Worked example: choosing from crystals that contain zinc by band gap

Which of 12 crystals that contain zinc has a band gap of 3.53 eV, to within 0.20 eV? The band gap is calculated with DD-RSH-CAM in VASP, one candidate at a time. All geometries were taken from earlier relaxations with r2SCAN. Each candidate's mean atomic mass is available in advance, and the values are set out below.

```json
[
  {"candidate": "MgZnAlCuTe4", "structure": "I-4", "mean atomic mass (u)": 86.3},
  {"candidate": "ZnTe", "structure": "zinc blende", "mean atomic mass (u)": 96.5},
  {"candidate": "ZnBeS2", "structure": "R3m", "mean atomic mass (u)": 34.6},
  {"candidate": "Zn3BeS4", "structure": "P-43m", "mean atomic mass (u)": 41.7},
  {"candidate": "MgZnS2", "structure": "R3m", "mean atomic mass (u)": 38.5},
  {"candidate": "ZnGeO3", "structure": "R-3", "mean atomic mass (u)": 37.2},
  {"candidate": "RbZnF3", "structure": "cubic perovskite", "mean atomic mass (u)": 41.6},
  {"candidate": "MgZnO2", "structure": "R3m", "mean atomic mass (u)": 30.4},
  {"candidate": "ZnAgF3", "structure": "cubic perovskite", "mean atomic mass (u)": 46.0},
  {"candidate": "MgZn3SeS3", "structure": "P3m1", "mean atomic mass (u)": 49.4},
  {"candidate": "ZnTlF3", "structure": "cubic perovskite", "mean atomic mass (u)": 65.4},
  {"candidate": "ZnTe", "structure": "wurtzite", "mean atomic mass (u)": 96.5}
]
```

In earlier results for crystals that contain zinc, those with a higher mean atomic mass have mostly had a smaller band gap, so we choose candidates with this in mind.

For the first candidate, ZnTe (zinc blende), we obtain a band gap of 2.41 eV. The result is below the target. The next candidate should have a lower mean atomic mass, and MgZnAlCuTe4, at 86.3 u, gives 2.68 eV. A linear estimate from the last two results points to a mean atomic mass of roughly 54.2 u. Among those not yet tried, MgZn3SeS3 lies nearest with 49.4 u, and we obtain 3.54 eV. This is the crystal that meets the target of 3.53 eV, and we stop after three runs.